Crystals of three elements: locating a crystal by its volume per atom

Calculations with r2SCANh in the unnamed plane-wave code, done one candidate at a time, were used to find which of 12 crystals of three elements has a volume per atom of 18.0 Å³, within 0.8 Å³.

Mean atomic mass is available for all candidates beforehand:

| candidate | structure | mean atomic mass (u) |
|---|---|---|
| GeSnSe4 | I-4 | 84.5 |
| AlInTe2 | I4/mcm | 99.3 |
| GdGaO3 | R3c | 55.0 |
| GaInTe2 | I4/mcm | 109.9 |
| BaNb6O16 | Amm2 | 41.3 |
| GdGa3O6 | R3 | 46.2 |
| Nb6PbO16 | Amm2 | 44.4 |
| MgWS4 | P2/c | 56.1 |
| Gd3GaO6 | R3 | 63.7 |
| SrNb6O16 | Amm2 | 39.2 |
| MgWO4 | P2/c | 45.4 |
| AgSi2P3 | Cm | 42.8 |

For crystals of three elements, previous results show a trend: higher mean atomic mass, mostly larger volume per atom. The choice of candidates follows it.

GdGaO3 first: 11.1 Å³. That is below target. Next is GeSnSe4, with a higher mean atomic mass of 84.5 u. Result: 30.2 Å³. From a straight-line estimate the target should lie at a mean atomic mass of about 65.7 u. Next is Gd3GaO6 (63.7 u), giving 13.5 Å³. Result after three runs: no hit. Based on the values so far and the search rule, the crystal being sought should have a mean atomic mass between 63.7 u and 84.5 u, but none of the untried candidates falls in that range. Closest was Gd3GaO6 at 13.5 Å³.